Setting the Fermi velocity of NbC (rock salt) by variation of biaxial strain in the (001) plane

Calculations with PBEsol, performed in Quantum ESPRESSO, were used to establish at which biaxial strain in the (001) plane the Fermi velocity of NbC (rock salt) came to 8.201 ×10⁵ m/s within a tolerance of 0.020 ×10⁵ m/s. Only the settings -1.6, -0.8, 0, +0.8 and +1.6 % were accessible to the calculations.

The initial setting was -0.8 %, for which 8.277 ×10⁵ m/s was obtained. Being too high, the result called for a second run, since one run alone did not indicate the direction. At +0.8 %, the value was 8.101 ×10⁵ m/s. Drawing a straight line through the two most recent results gave an estimate of about -0.11 %. At 0 %, the nearest setting available, the value was 8.206 ×10⁵ m/s. As this was within the tolerance, the search stopped at that point.